For ZnO (wurtzite) I look for the pressure at which the band gap comes to 2.35 eV, within 0.01 eV, using GLLB-SC calculations in GPAW. For the structures I relied on a prior relaxation with PBEsol, a separate method from the one behind these numbers. Runs are possible at 0, 2, 4, 6 and 8 GPa, and at no other settings.

To start, I take 0 GPa and get 2.33 eV. Since the first run sat at the edge of the range and fell short, I can only move in one direction. I take 4 GPa and obtain 2.38 eV. From a straight line through the two latest points I estimate about 1.6 GPa. So I run at 2 GPa, the nearest setting available, and find 2.35 eV. This is close enough to the target of 2.35 eV, and the search ends after three runs.